Which of 14 crystals that contain potassium has an effective hole mass of 0.77 mₑ, within 0.07 mₑ? The effective hole mass is calculated with PBEsol in the unnamed plane-wave code, one candidate at a time. Each candidate's minimum direct gap is already known from past calculations. The table gathers them in one place.

| candidate | structure | minimum direct gap (eV) |
|---|---|---|
| KLuZnH6 | P3m1 | 1.4 |
| KIn2Cl3 | Immm | 2.0 |
| KAgTe | P4/nmm | 0.7 |
| KTlPb2I6 | P4/mmm | 1.3 |
| RbKAl2H8 | Cmmm | 2.3 |
| K4CdAsP | R3m | 0.8 |
| KLaHf2O6 | I-42m | 4.1 |
| CsKAs2F12 | P-1 | 5.4 |
| KTl2AsO4 | I-42m | 0.9 |
| KNaGa2Te4 | I422 | 0.5 |
| KCaLuH6 | P-6m2 | 2.0 |
| CsKTl2O2 | P-1 | 1.4 |
| KLaHf2O6 | Amm2 | 3.7 |
| KLaZr2O6 | Amm2 | 3.5 |

The choice of candidates draws on a trend seen in crystals that contain potassium. There, a larger minimum direct gap mostly goes with a larger effective hole mass. The first candidate is KTlPb2I6. Its effective hole mass comes out at 0.15 mₑ. The result falls short. We turn to a crystal with a larger minimum direct gap: KIn2Cl3, at 2.0 eV. Its result is 0.60 mₑ. Drawing a straight line through the last two results suggests a minimum direct gap of about 2.3 eV. Next is RbKAl2H8, which comes nearest with 2.3 eV. It returns 0.81 mₑ. It lies within the tolerance, so this is the crystal that was sought. The search took three runs.